Using PBE in VASP 6.6.1, we look for the share of Si replaced by Ti that brings the lattice parameter c of SiO2 (P3_221) to 5.78 Å, within 0.04 Å. The runs can only be made at the following settings: 0, 33.3, 66.7 and 100 %.

At 66.7 %, the first run gives a value of 6.09 Å. That is too high. To find out which way to move, a second run at 0 % is needed. It gives 5.52 Å. Following a straight line through the last two points, the target should lie near 30 %. So the next run is at 33.3 %, the closest setting, and gives 5.77 Å. This meets the tolerance, and the search finishes.